**Finding the biaxial strain in the (010) plane that gives MgSbF5 (P2_1/c) the minimum direct gap I want**

To find the biaxial strain in the (010) plane at which MgSbF5 (P2_1/c) has a minimum direct gap of 4.27 eV (within 0.01 eV), I ran a series of PBE calculations with VASP. We can run the calculation at -0.8, 0, +0.8 and +1.6 % and at no other setting.

At 0 %, the first result is 4.22 eV.

This falls short of the target, but one point alone does not tell the direction, so the next run is at +0.8 %. It gives 4.27 eV.

That falls within the tolerance, so no further runs are needed.